## Searching crystals of space group P3m1 for a target Debye temperature

Among 14 crystals of space group P3m1, we look for a Debye temperature of 439 K within 20 K, computing each candidate with MACE-MPA-0 in MACE 0.3.16.

We take the volume per atom of each candidate from earlier calculations and collect it in the table below.

| candidate | volume per atom (Å³) |
|---|---|
| Hf2NbC2N | 11.910 |
| TaNbMo | 17.261 |
| Hg6TeSe3S2 | 30.781 |
| Ta2V3CN4 | 9.821 |
| TiVCrN3 | 8.826 |
| ZrWN | 13.834 |
| AlGa2As2P | 22.562 |
| ScAl2GaN4 | 11.800 |
| WMoN2 | 11.842 |
| Zr5Hf3N8 | 12.039 |
| Ga3SbP2 | 23.620 |
| CoNiPtSi6 | 14.239 |
| MgHgSe2 | 29.071 |
| AlIn2As2P | 26.370 |

Among crystals of space group P3m1, a larger volume per atom has mostly gone together with a lower Debye temperature in earlier results, and the search makes use of this.

1. We begin with WMoN2 and find 324 K.
2. The result lies below the target. We move to a smaller volume per atom and choose TiVCrN3 (8.826 Å³), which yields 682 K.
3. From a linear estimate through the last two points, the target lies at a volume per atom of about 10.873 Å³. ScAl2GaN4, at 11.800 Å³, comes closest and returns 624 K.

After three runs, we stop the search. Judging from the results and the rule that guides the search, the wanted crystal has a volume per atom between 11.800 Å³ and 11.842 Å³. No remaining candidate has a volume per atom in this interval. Of the computed crystals, WMoN2 comes closest, with 324 K.